Finding the biaxial strain in the (001) plane that gives InAlN2 (I-42d) a chosen minimum direct gap

The aim is a minimum direct gap of 1.35 eV for InAlN2 (I-42d), within 0.01 eV, and the setting to vary is the biaxial strain in the (001) plane. Each run is an MS2 calculation in GPAW. Before these calculations, the structures had been relaxed with another method, namely PBEsol. Keep in mind that the only settings I am able to compute are 0, +1.2, +2.4 and +3.6 %.

I begin at 0 %, which gives 1.53 eV.

My first run used a setting at one end of the range, and the value came out too high. That leaves settings on one side only, so I try +2.4 % next, which gives 1.35 eV. This is near enough to 1.35 eV, and the search is finished.